Hunting for a particular formation energy among crystals of space group Pm that contain antimony

Here the search runs over 10 crystals of space group Pm that contain antimony: the aim is a formation energy of −0.10 eV/atom, within 0.01 eV/atom, and each candidate is calculated on its own with PBEsol in SIESTA.

Each candidate comes with a known mean atomic mass, listed here:

```
candidate      mean atomic mass (u)
AlGa3SbAs3                    72.83
Al2Ga4SbAs5                   69.10
AlGaIn4Sb6                   107.21
Al4Ga5InSb10                  89.45
Al2Ga4SbN5                    43.72
GaIn3Sb3N                     99.18
AlIn5SbAs4P                   87.79
Al2Ga4SbP5                    50.79
Al4Ga3In3Sb10                 93.96
SiGe5Sb8                      97.52
```

Among crystals of space group Pm that contain antimony, a higher mean atomic mass has usually gone hand in hand with a higher formation energy. That pattern steers the search.

For AlGaIn4Sb6, the first crystal calculated, the formation energy is −0.08 eV/atom. Since the value is above the target, a crystal with a lower mean atomic mass comes next. GaIn3Sb3N, whose mean atomic mass is 99.18 u, yields 0.03 eV/atom. Here the rule of thumb fails: the value for GaIn3Sb3N moves away from the target, so the mean atomic mass cannot be all that matters. The search carries on. Since the value is above the target, a crystal with a lower mean atomic mass comes next. AlIn5SbAs4P, whose mean atomic mass is 87.79 u, yields −0.20 eV/atom. A linear estimate from the two latest results places the target at about 92.74 u in mean atomic mass. Al4Ga3In3Sb10, at 93.96 u, is the closest remaining candidate, giving −0.10 eV/atom. Al4Ga3In3Sb10, at −0.10 eV/atom, meets the target, which brings the search to an end after four runs.